### Reaching a set volume per atom in CdO (CsCl type) by changing the pressure

For CdO (CsCl type), which pressure brings the volume per atom to 11.91 Å³, within 0.05 Å³? We calculate it with r2SCAN, using GPAW 26.7.0. Only 0, 3, 6 and 12 GPa are possible settings for a run here.

The first calculation is at 0 GPa, and it gives 12.05 Å³. The current value is too high, and pressure lowers the volume per atom. So the next run uses 3 GPa. The result is 11.82 Å³. The target 11.91 Å³ falls between the results for 0 GPa and 3 GPa, which sit next to each other in the list of settings. Both miss the tolerance. The best we can do is 3 GPa, with 11.82 Å³. Interpolating linearly, the target would be hit at about 1.8 GPa.